Control of the minimum direct gap of Sr2SnO4 (I4/mmm) by biaxial strain in the (001) plane

The question was at which biaxial strain in the (001) plane the minimum direct gap of Sr2SnO4 (I4/mmm) comes to 4.68 eV, within 0.01 eV. We answered it with HSE06@PBE calculations in GPAW. The calculations used structures that had previously been relaxed with PBE. Only the settings -1.5, -0.75, 0, +0.75 and +1.5 % can be computed.

The initial run at 0 % resulted in 4.53 eV. Since one run alone gives no direction and the value was too low, a second run followed at +0.75 %. It yielded 4.46 eV. The last two runs define a straight line that meets the target at roughly -1.61 %. The nearest setting we could use was -1.5 %, and it gave 4.68 eV. This lies within the tolerance of the target value. No further runs are needed.

All runs are collected in the following table in chronological order.

```
strain (%),minimum direct gap (eV)
0,4.53
0.75,4.46
-1.5,4.68
```